Goal: find the share of Si replaced by Ge at which the lattice parameter b of ZrHfCo4Si4 (Cmmm) equals 9.49 Å to within 0.02 Å. Method: LDA calculations in VASP. Only the following settings can be used in a run: 0, 25, 50, 75 and 100 %.

Starting at 75 %, the calculation gives 9.77 Å. Too high. A single run does not say which way to change the setting, so the next run is at 100 %. It gives 9.88 Å. A straight line through the last two runs reaches the target at about 11 %. The nearest available setting is 0 %, and it gives 9.49 Å. No further runs are needed, because this value is within the tolerance. In total, the search took three runs.

The runs described in this section appear in the table below, in the order in which they were carried out.

\begin{tabular}{lr}
\hline
share replaced (\%) & b (Å) \\
\hline
75 & 9.77 \\
100 & 9.88 \\
0 & 9.49 \\
\hline
\end{tabular}